Which of 8 crystals that contain indium has an effective electron mass of 0.23 mₑ (tolerance 0.01 mₑ)? Candidates are evaluated sequentially with GLLB-SC in GPAW 26.7.0. Input structures were relaxed with LDA in a separate step. Previously calculated band gaps for all candidates are as follows.

```
candidate   structure  band gap (eV)
ScInCu2O4        C2/m            2.8
Y3In5N8          Cmm2            2.1
GaIn2P3            Cm            1.7
AlGaIn2As4       Pmm2            1.1
GaInO3       P6_3/mmc            3.8
GaInN2         Pmc2_1            1.5
Al2GaInO6          Cm            5.2
InAlN2         Pmc2_1            2.7
```

For crystals that contain indium, a larger effective electron mass is mostly found together with a larger band gap, according to earlier results. Candidates are chosen accordingly.

For ScInCu2O4, the first candidate, the calculated effective electron mass is 0.52 mₑ. This is above the target, so the next candidate has a smaller band gap: AlGaIn2As4, with a band gap of 1.1 eV. It gives 0.06 mₑ. A straight line through the last two results places the target at a band gap of about 1.7 eV. The closest remaining candidate is GaIn2P3 (1.7 eV), which gives 0.12 mₑ. The last two points, taken as linear, give a band gap of about 2.8 eV for the target. The nearest remaining candidate, InAlN2 with 2.7 eV, gives 0.22 mₑ. This crystal is therefore identified as the one sought, and no further candidates are examined.